Search for the biaxial strain in the plane normal to [001] at which TiO2 (anatase) reaches a target volume per atom

This section describes a search for the biaxial strain in the plane normal to [001] that brings the volume per atom of TiO2 (anatase) to 11.60 Å³, with a tolerance of 0.04 Å³. All runs use PBE in the unnamed plane-wave code. Runs are restricted to the settings -4.24, -3.66, 0 and +0.75 %.

At 0 %, a value of 11.67 Å³ is obtained in the first run. The value obtained so far is too high. Since stretching a crystal usually gives it more volume, the next run is made with -3.66 %, which gives 11.49 Å³. A setting within the tolerance is not found. The results for the adjacent settings -3.66 % and 0 % lie on either side of the target of 11.60 Å³, each outside the tolerance. Of the two, 0 % is closer, at 11.67 Å³. The target is estimated to be reached at about -1.42 % by a straight line between them.